### Search over biaxial strain in the (11-20) plane for a target in-plane stress in CdSe (wurtzite)

We search for the biaxial strain in the (11-20) plane at which the in-plane stress of CdSe (wurtzite) reaches 1.20 GPa within 0.10 GPa, computing each run with PBEsol in VASP. The setup permits runs at -1.6, -0.8, +0.8 and +1.6 %. No intermediate or further settings enter the calculation.

We begin with a run at -1.6 %. It gives -1.03 GPa. The current value is too low. Since more stretching needs more tensile stress, the search moves to -0.8 %, which gives -0.53 GPa. A straight line through the two latest runs points to about +1.97 %. The closest available setting, +1.6 %, returns 1.14 GPa. This lies within the tolerance, and the search ends after three runs.